The search looks among 11 crystals of space group P3m1 that contain ruthenium for one with a longitudinal speed of sound of 5.9 km/s, within 0.1 km/s. Each candidate is calculated in turn with r2SCAN in the unnamed plane-wave code. For each candidate, the mean nearest-neighbour distance was calculated earlier. These values appear below.

\begin{tabular}{lr}
\hline
candidate & mean nearest-neighbour distance (Å) \\
\hline
Sr3ZrTiRuO9 & 2.127 \\
CuPtIrRu & 2.628 \\
AgRhRu2 & 2.638 \\
AgPt2Ru & 2.705 \\
AgRh2Ru & 2.646 \\
Cu2AgRu & 2.579 \\
NiCuRu & 2.507 \\
FeCoRuGe & 2.476 \\
CuAgRu & 2.626 \\
CuAgIrRu & 2.639 \\
HfRuN & 2.154 \\
\hline
\end{tabular}

In crystals of space group P3m1 that contain ruthenium, the mean nearest-neighbour distance and the longitudinal speed of sound mostly move in opposite directions, as earlier results show. Those with a larger mean nearest-neighbour distance thus tend to have a lower longitudinal speed of sound. This guided the search.

First, Cu2AgRu is tried. It gives a longitudinal speed of sound of 4.9 km/s.

The result is below the target. So the next candidate has a smaller mean nearest-neighbour distance: FeCoRuGe, at 2.476 Å. It gives 6.1 km/s.

By a linear estimate, the target lies at a mean nearest-neighbour distance of about 2.493 Å. The nearest candidate left is NiCuRu (2.507 Å). It gives 5.9 km/s.

The crystal meets the condition. The search took three runs.